The target is a longitudinal speed of sound of 2.760 km/s, within 0.100 km/s, among 11 crystals of space group Pmm2. Each candidate is calculated separately with r2SCAN in VASP. The volume per atom of the candidates, taken from earlier calculations, is listed below.

| candidate | volume per atom (Å³) |
|---|---|
| GaInAsP | 24.2 |
| Ga4Sb3P | 26.5 |
| Hg4TeSe3 | 31.1 |
| Al4Sb3P | 27.0 |
| In2AsP | 27.1 |
| CdHgSeS | 27.5 |
| Ga4SbAs3 | 24.2 |
| Hg4Te3S | 33.0 |
| MgCdSeS | 25.7 |
| In4SbP2N | 24.7 |
| TiWN2 | 9.9 |

In earlier results for crystals of space group Pmm2, volume per atom and longitudinal speed of sound mostly move in opposite directions, a larger volume per atom coming with lower values of longitudinal speed of sound. The next candidate is chosen accordingly.

The first result, for GaInAsP, is 4.985 km/s. This is more than the target, which points toward a larger volume per atom. Hg4Te3S, with 33.0 Å³, gives 2.797 km/s. The search therefore ends here with the crystal sought.